## Matching a wanted c-axis Drude plasma energy within crystals of space group P4/nmm

Among 13 crystals of space group P4/nmm, find one with a c-axis Drude plasma energy of 3.500 eV (tolerance 0.200 eV). Calculations: r2SCAN in the unnamed code, one candidate per run.

Here are the candidates with their volume per atom, taken from earlier calculations:

| candidate | volume per atom (Å³) |
|---|---|
| HfTaSi | 17.704 |
| TiTaSi | 16.517 |
| ZrTaSi | 18.145 |
| NbAlC | 13.068 |
| TaNbN | 13.095 |
| TaAu | 17.522 |
| RuWN | 11.501 |
| HfTiGe | 18.271 |
| NbGeSb | 19.123 |
| Cu2Sn | 15.678 |
| RuMoN | 11.426 |
| CaGaN | 15.861 |
| InCu2 | 15.496 |

The choice uses a trend from earlier results for crystals of space group P4/nmm: where the volume per atom is larger, the c-axis Drude plasma energy is mostly lower. RuMoN goes first and gives a c-axis Drude plasma energy of 3.765 eV. Above the target. A larger volume per atom is tried with RuWN (11.501 Å³), which gives 3.555 eV. This crystal fits, so the search stops.